The strain along [001] under uniaxial stress at which Li2O (antifluorite) reaches a given volume per atom

The question here is what strain along [001] under uniaxial stress brings the volume per atom of Li2O (antifluorite) to 8.24 Å³, within 0.01 Å³. Runs with HSE06 in the unnamed code are used to find it. The settings covered by the runs are 0, +1.5, +3 and +4.5 %. No other settings can be checked with this data.

The first setting tried is 0 %, and the result is 7.94 Å³. The value so far is too low. Since stretching a crystal usually gives it more volume, the next run uses +3 %, which gives 8.14 Å³. A straight line through the last two runs reaches the target at about +4.5 %. The nearest available setting is +4.5 %, which gives 8.24 Å³. That lies close enough to the target of 8.24 Å³, so no further runs are needed.